We have 10 crystals that contain titanium. We want one with a formation energy of −1.49 eV/atom, give or take 0.10 eV/atom. Each candidate is calculated in turn with r2SCAN in VASP 6.6.1. The mean nearest-neighbour distance of every candidate is known from earlier calculations. Here they are.

| candidate | structure | mean nearest-neighbour distance (Å) |
|---|---|---|
| Ti2TaNbN4 | R3m | 2.143 |
| ZrHfTiO6 | Imm2 | 2.122 |
| TiAuPd | Cmmm | 2.731 |
| TiAlCoPt | Pmmm | 2.612 |
| HfTi2TaO8 | C2/m | 1.994 |
| La2TiS2N2 | P-6m2 | 2.424 |
| TiTaAl3Co3 | R-3m | 2.634 |
| Ti2Si3Ge | C2 | 2.553 |
| Ti6TaNbSi8 | Pmm2 | 2.596 |
| Zr2HfTiO8 | P2 | 2.007 |

Among crystals that contain titanium, a larger mean nearest-neighbour distance mostly goes with a higher formation energy. Earlier results show this. It guides which candidate to try next. Starting with Ti2Si3Ge, we obtain −0.47 eV/atom. The last result is too high. So the next candidate has a smaller mean nearest-neighbour distance: La2TiS2N2, at 2.424 Å. It gives −1.47 eV/atom. La2TiS2N2 meets the target, with −1.47 eV/atom. The search took two runs.